**Locating a crystal with a given formation energy among crystals of space group C222**

Which of 13 crystals of space group C222 has a formation energy of -3.35 eV/atom, to within 0.10 eV/atom? The formation energy is calculated for one candidate at a time, with WC in SIESTA. From previous calculations we already know the volume per atom of each candidate. These values are collected in the following table.

| candidate | volume per atom (Å³) |
|---|---|
| HfTi3O8 | 12.0 |
| Zr2HfNbS8 | 21.3 |
| Ga6AsP5 | 21.0 |
| Ti2GeO6 | 18.9 |
| Zr2HfTiO8 | 13.5 |
| In6AsP5 | 26.4 |
| LaScTa2O8 | 14.8 |
| Sc4GeSnTe8 | 29.3 |
| CuAuSn8 | 24.6 |
| Zr2HfTiS8 | 21.9 |
| Ti2SnO6 | 20.9 |
| Zr2HfVS8 | 21.4 |
| W2MoSi6 | 13.4 |

In earlier results for crystals of space group C222, crystals with a larger volume per atom have usually had a higher formation energy. The search makes use of this trend.

The search begins with W2MoSi6, for which the result is -0.41 eV/atom.

The value lies above the target, and the next choice is therefore HfTi3O8, with a smaller volume per atom of 12.0 Å³. Its result is -3.32 eV/atom.

The target of -3.35 eV/atom is met within the tolerance, so this is the crystal we wanted.